# Searching crystals of four elements for a crystal with a wanted maximum zone-centre phonon frequency without LO shift

Among 12 crystals of four elements, we look for a maximum zone-centre phonon frequency without LO shift of 933.4 cm⁻¹, allowing 20.0 cm⁻¹. Candidates are calculated one after another with SevenNet-0 in SevenNet. For each candidate, the mean nearest-neighbour distance is already known from earlier calculations:

```
candidate    structure  mean nearest-neighbour distance (Å)
Nb3Ru2C2N3        Amm2                                2.197
TaNbAsP             Cm                                2.547
ZrNbW2C4          C2/m                                2.197
Nb4SiCN2          C2/m                                2.208
Hf3Nb3CrN7          Cm                                2.126
SrTi2PbO6        Fm-3m                                2.143
ZrHfNi6B          P4mm                                2.306
Al3Ga2BiAs4        R3m                                2.499
Al3Ga2As2P3         Cm                                2.399
Li2TaPO6            R3                                1.803
Th2BiPTe2        P-4m2                                3.170
TiTaCN           P-6m2                                2.195
```

In earlier results for crystals of four elements, candidates with a larger mean nearest-neighbour distance were mostly those with a lower maximum zone-centre phonon frequency without LO shift. This informs which one we try next. Our first calculation, for Hf3Nb3CrN7, yields 596.6 cm⁻¹. The value is too low, and Li2TaPO6, having a smaller mean nearest-neighbour distance of 1.803 Å, is therefore examined. It gives 938.3 cm⁻¹. This crystal is the one we were looking for, and the search ends here after two runs.